This search looks for the biaxial strain in the (0001) plane at which the density of AlB2 (P6/mmm) hits 3.440 g/cm³ to within 0.010 g/cm³, using PBEsol as implemented in Quantum ESPRESSO 7.5. The setup allows runs at -4.5, -3, -1.5 and 0 % and at nothing in between.

Our first setting is 0 %. It gives 3.172 g/cm³. Our last value was too low, and since stretching a crystal usually lowers its density, we know where to look next. The run at -3 % gives 3.348 g/cm³. A straight line through the last two runs reaches the target at about -4.6 %. The nearest setting we can use is -4.5 %, and it gives 3.445 g/cm³. That meets the target of 3.440 g/cm³ within the tolerance, so no further runs are needed.